The target is a bulk modulus of 33.96 GPa, with a tolerance of 2.00 GPa, and the candidates are 8 crystals of space group Im-3m that contain magnesium. Their bulk modulus is calculated one by one with PBEsol in VASP 6.6.1.

The formation energy of each candidate, known from earlier calculations, is listed in the table below.

| candidate | formation energy (eV/atom) |
|---|---|
| Mg4Ag3Au | −0.34 |
| Mg4TlAg3 | −0.18 |
| Mg3CdAg4 | −0.21 |
| Mg4AuRh3 | −0.48 |
| Li3Mg5 | −0.05 |
| MgCd3Ag4 | −0.12 |
| Mg4Tl3Ag | −0.08 |
| Mg4AgAu3 | −0.52 |

Earlier results suggest a useful rule for crystals of space group Im-3m that contain magnesium: where the formation energy is higher, the bulk modulus is mostly lower. The search followed this rule in choosing candidates. Starting with Mg4TlAg3, the calculated bulk modulus is 64.05 GPa. As this is above the target, the next candidate is Li3Mg5, whose formation energy of −0.05 eV/atom is higher. Its calculation yields 29.47 GPa. A linear estimate from the two most recent results places the target near a formation energy of −0.07 eV/atom. Among the crystals left, Mg4Tl3Ag, with −0.08 eV/atom, is closest and yields 45.76 GPa. The search therefore ends here. Following the guiding rule and the values computed so far, a formation energy between −0.08 eV/atom and −0.05 eV/atom would be expected for the crystal sought, although no untried candidate falls between these two values. The nearest result, against a target of 33.96 GPa, was 29.47 GPa for Li3Mg5.